Using PBE+D3(BJ) in GPAW 26.7.0, the biaxial strain in the (0001) plane is varied until the band gap of MgI2 (R-3m) lies within 0.006 eV of 3.243 eV. Only the settings -2.4, -1.6, -0.8 and 0 % were available for the runs.

The search begins at 0 %, with a result of 3.264 eV. With the first setting already at the limit of the range and its result too high, every remaining candidate lies on one side. Next in line is −0.8 %, with a result of 3.243 eV. That result lies close enough to 3.243 eV, so no further run is needed.